## Finding the strain along [100] under uniaxial stress that gives RbCdGeAs2 (P-1) the wanted density

Our question is this: which strain along [100] under uniaxial stress brings the density of RbCdGeAs2 (P-1) to 4.86 g/cm³, to within 0.01 g/cm³? To find out, we run calculations with PBE in VASP. For this question, the runs are limited to -3.6, -2.4, -1.2 and 0 %. Other settings cannot be computed here.

We start at 0 % and get 4.75 g/cm³. The value so far is too low. Since stretching a crystal usually lowers its density, the next run uses -1.2 %, and it gives 4.79 g/cm³. The linear estimate from the last two runs is about -3.3 %. The closest setting we can use is -3.6 %, which gives 4.86 g/cm³. Good, that lies within the tolerance of the target value. The search ends here.